Setting the band gap of NaLiMg2F6 (Amm2) by variation of biaxial strain in the (100) plane

A search was made for the biaxial strain in the (100) plane that brought the band gap of NaLiMg2F6 (Amm2) to 6.98 eV, within 0.02 eV, using calculations with PBEsol+D3 in SIESTA 5.4.2. Only the settings -2, -1, 0, +1 and +2 % were accessible to the calculations.

The initial setting was 0 %, for which 6.85 eV was obtained. This was lower than the target. A single result did not show in which direction to move, so the calculation was repeated at +1 %, which gave 6.74 eV. Drawing a straight line through the two most recent results gave an estimate of about -1.2 %. At -1 %, the nearest setting available, the value was 6.97 eV. As this was within the tolerance, the search stopped at that point.